## Searching crystals of space group C2 for a chosen band gap

Which of 10 crystals of space group C2 has a band gap of 0.86 eV, to within 0.10 eV? We calculate the band gap for one candidate at a time, using WC in Quantum ESPRESSO. A separate method, r2SCAN, was used to relax the crystal structures before these calculations were run. For every candidate we already know the mean atomic mass, as shown in the following table.

```
candidate,mean atomic mass (u)
MgZnFe2F10,28.0
TaNb3As2P2,83.9
MgZnCo2F10,28.4
YInSi2O7,33.8
Mg2Cd2HgSe5,86.9
Cd2SiGeAs2P2,67.2
YScSi2O7,27.5
MgCdSi2As2P2,50.6
Ta2Nb4CN2,85.9
Mg2Cd2HgTe5,111.2
```

For crystals of space group C2, earlier results suggest that the band gap is mostly smaller where the mean atomic mass is higher. This is our guide in choosing the next candidate.

The first candidate is YScSi2O7. Its band gap comes out as 4.69 eV. We are above the target, so we go to Mg2Cd2HgTe5, whose mean atomic mass is higher at 111.2 u. This gives 0.93 eV. This is close enough, so this crystal is our answer after two runs.